The task is to find the biaxial strain in the (001) plane at which the density of states near the Fermi level of AgAuPt2 (P2/m) reaches 0.470 states/eV per atom, within 0.004 states/eV per atom. We answer it with PBEsol calculations in VASP. Calculations are available only at -1.5, -0.75, 0, +0.75 and +1.5 %, so the answer has to be chosen from among these settings.

The first run, at 0 %, gives 0.492 states/eV per atom. The value is above the target, but one run alone does not show the direction, so we try −0.75 % next and obtain 0.471 states/eV per atom. Since this lies within the tolerance of the target value, we stop here, having made two runs in total.